Finding the share of Ni replaced by Ru that gives NiSi2 (fluorite) the wanted density

The task is to find the share of Ni replaced by Ru that brings the density of NiSi2 (fluorite) to 5.73 g/cm³, within 0.05 g/cm³, using PET-OMat-S in UPET. Here the choice is fixed in advance: a run is possible at 0, 25, 50, 75 and 100 % and at no other setting.

Starting with 50 %, the result is 5.27 g/cm³. The result is too low. To find out which way to go, we need a second point, taken at 100 %, and it comes out at 5.70 g/cm³. So we are within the tolerance of the target and can stop here.